Target for AgGaS2 (I-42d): a mean nearest-neighbour distance of 2.345 Å, within 0.001 Å. I vary the biaxial strain in the (110) plane and calculate each setting with r2SCAN in VASP. The settings available to me are -1.6, -0.8, 0, +0.8 and +1.6 %, and no others.

Starting point: 0 %, giving 2.353 Å. Stretching a crystal usually moves its atoms apart. With the current value too high, that points me to -1.6 %, and the run there gives 2.338 Å. A straight line through the last two runs reaches the target at about -0.85 %. The nearest available setting is -0.8 %, which gives 2.345 Å. That is within the tolerance, so I stop here after three runs.

I list the runs above again in the table, in the order in which they were made.

| strain (%) | mean nearest-neighbour distance (Å) |
|---|---|
| 0 | 2.353 |
| -1.6 | 2.338 |
| -0.8 | 2.345 |